**Al5Ni3Cu2 (P4/mmm): volume per atom against strain along [110] under uniaxial stress**

At which strain along [110] under uniaxial stress does Al5Ni3Cu2 (P4/mmm) have a volume per atom of 12.467 Å³, within 0.010 Å³? To be answered by PBE calculations in VASP. Runs are available only at -3, -1.5, 0, +1.5 and +3 %.

Run 1, at 0 %: 12.576 Å³. Value so far is too high. Since stretching a crystal usually gives it more volume, the next setting is −3 %, which gives 12.438 Å³. Target lies between the results at −3 % and 0 %. Next run at −1.5 %: 12.511 Å³. Between −3 % and −1.5 %, which are neighbours among the available settings, the result passes 12.467 Å³, but neither run is within tolerance. Best available: −3 %, 12.438 Å³. Estimated crossing by linear interpolation: about −2.4 %.